At what biaxial strain in the (001) plane does the minimum direct gap of SiGe (zinc blende) come to 2.621 eV, within 0.007 eV? Calculations with G0W0@PBE in VASP answer this. Structures had previously been relaxed with PBEsol. Values exist only at -1.5, -1, -0.5 and 0 %, with no intermediate settings.

Initially, at -1 %, the value is 2.666 eV. To learn which way lowers the value, which is too high, a second run at 0 % follows, with 2.573 eV.

A linear estimate places the target at about -0.52 %. The run at the nearest setting, -0.5 %, yields 2.621 eV. The result matches the target of 2.621 eV within the tolerance, so the search ends after three runs.